**Finding the pressure that gives BaCaHf2O6 (Pmm2) a target lattice parameter b**

We want to find the pressure at which BaCaHf2O6 (Pmm2) has a lattice parameter b of 5.765 Å, to within 0.003 Å, using PET-OMat-S+D3(BJ) in UPET. Runs are only possible at the following settings: 0, 2, 4 and 6 GPa.

At 4 GPa, the first calculation yields 5.787 Å. Our current value is too high. Physics points the way here: pressure usually shortens the lattice parameters. Following that, we moved to 6 GPa and obtained 5.767 Å. This lies within the tolerance of the target, so the search ends here, after two runs.